For Fe3Ni8Pt (Pmmm), we searched for the biaxial strain in the (100) plane yielding a density of 9.803 g/cm³ within 0.030 g/cm³, with each run calculated at the PET-OMat-S level in UPET. Runs can be carried out only at -3, -1.5, 0, +1.5 and +3 %, with no intermediate settings.

The first run, at 0 %, gives 10.020 g/cm³.

So far the value is too high. It is known that stretching a crystal usually lowers its density, and the search therefore continues with +3 %, for which we obtain 9.788 g/cm³. This value is within the tolerance, so the search ends after two runs.